The question is at which pressure the lattice parameter c of TaNbAl6 (C2/m) reaches 7.6161 Å, within 0.0070 Å. We answer it with PBEsol calculations in VASP. Any run has to use one of 0, 2, 4 and 8 GPa. Settings in between are not available.

Starting from 0 GPa, we obtain 7.6535 Å. So far the result is too high. The physics helps here: pressure usually shortens the lattice parameters. Following that, we run 4 GPa and obtain 7.5847 Å. Drawing a line through the last two points puts the target near 2.2 GPa. We take 2 GPa, the closest option, and get 7.6181 Å. That is within the tolerance, so the search stops here.